### Finding the right pressure for a target mean nearest-neighbour distance of YAs (rock salt)

The question here: at what pressure does the mean nearest-neighbour distance of YAs (rock salt) reach 2.9097 Å, within 0.0030 Å? We answer it with PBE calculations in GPAW. Only the settings 0, 1.5, 3 and 4.5 GPa can actually be computed here.

At 3 GPa, the first result is 2.8753 Å.

The current value is too low. From physics, pressure usually brings the atoms closer together, so the search moves on to 0 GPa. The result is 2.9104 Å. This is within the tolerance, and no further runs are needed.